**Searching among crystals of space group P-6m2 for a given bulk modulus**

The question was which of 10 crystals of space group P-6m2 would reach a bulk modulus of 81 GPa, to within 8 GPa. To answer it, the bulk modulus was calculated for one candidate after another with PET-MAD-S 1.6, using UPET. From earlier calculations, the volume per atom of every candidate was already known. These values are listed below.

| candidate | volume per atom (Å³) |
|---|---|
| Na2AlBC2 | 12.35 |
| NaSr2AsI2 | 35.53 |
| GaAg2Sn | 19.66 |
| Ca2Y2P2C | 24.71 |
| TiAl2Ag | 16.31 |
| BaAs | 36.03 |
| Al4P2S3 | 18.81 |
| Zr2TaNbN4 | 11.26 |
| Zr2VN3 | 11.11 |
| LiScS2 | 20.92 |

Earlier results showed a trend for crystals of space group P-6m2: those with a larger volume per atom mostly had a lower bulk modulus. This guided which candidate was tried.

1. First, Na2AlBC2 was calculated, giving a bulk modulus of 99 GPa.
2. This was too high, so a crystal with a larger volume per atom was chosen next: TiAl2Ag, whose volume per atom was 16.31 Å³. It gave 94 GPa.
3. The last two results, joined by a straight line, pointed to a volume per atom of about 26.61 Å³. The next candidate was therefore Ca2Y2P2C, with 24.71 Å³, and it gave 63 GPa.
4. A linear estimate based on the last two results gave a volume per atom of about 19.83 Å³. The closest remaining candidate, GaAg2Sn at 19.66 Å³, gave 66 GPa.
5. This was too low, so a crystal with a smaller volume per atom was chosen next: Al4P2S3, whose volume per atom was 18.81 Å³. It gave 82 GPa.

This was the crystal that was being looked for, so the search ended.